The goal is a band gap of 1.739 eV, with a tolerance of 0.040 eV, among 8 crystals of space group Pm that contain sulfur. We work through them one by one with HSE06@PBE calculations in GPAW. Just so it's clear, the relaxation of the structures was done earlier, with PBE+D3(BJ).

The table gives the mean atomic mass for each candidate, which we have already.

```
candidate   mean atomic mass (u)
Ga8Se5S3                   65.55
Sb4Te2SeS3                 91.74
HfPtSe2S2                  99.27
W2Mo2Se5S3                 87.55
Al8Se5S3                   44.18
As2SeSBrCl                 62.70
In8Se5S3                   88.10
ZrHfSe3S                   89.78
```

The choice is guided by earlier results for crystals of space group Pm that contain sulfur, in which a higher mean atomic mass mostly came with a smaller band gap.

1. Let's begin with Al8Se5S3. Its band gap is 1.876 eV.
2. Since that's too high, we look for a higher mean atomic mass. For Ga8Se5S3 the mean atomic mass is 65.55 u, and the result is 1.872 eV.
3. The result is above the target, so we pick a crystal with a higher mean atomic mass, namely W2Mo2Se5S3 at 87.55 u, and get 1.185 eV.

Think of it as an interval on the number line, from 65.55 u to 87.55 u. That's where the mean atomic mass ought to be, given the results and the rule behind the search. Every untried candidate lies outside it. The nearest point we actually reached is Ga8Se5S3, at 1.872 eV, so the search ends there.